The lattice parameter a of Co2PdRuSi8 (P4/mmm) depends on the pressure. Target: 3.78 Å, tolerance 0.01 Å. Each run is a PET-OMAD-S calculation in UPET 0.3.1. Results can be obtained only for 0, 2, 4 and 8 GPa.

First run, at 8 GPa: 3.71 Å. It is known that pressure usually shortens the lattice parameters. The value is too low, so 4 GPa is the next setting. It gives 3.74 Å. A straight line through the last two runs reaches the target at about -1.3 GPa. The nearest available setting is 0 GPa. It gives 3.78 Å. This is within the tolerance. The search ends after three runs.

All runs are listed below in the order they were made.

| pressure (GPa) | a (Å) |
|---|---|
| 8 | 3.71 |
| 4 | 3.74 |
| 0 | 3.78 |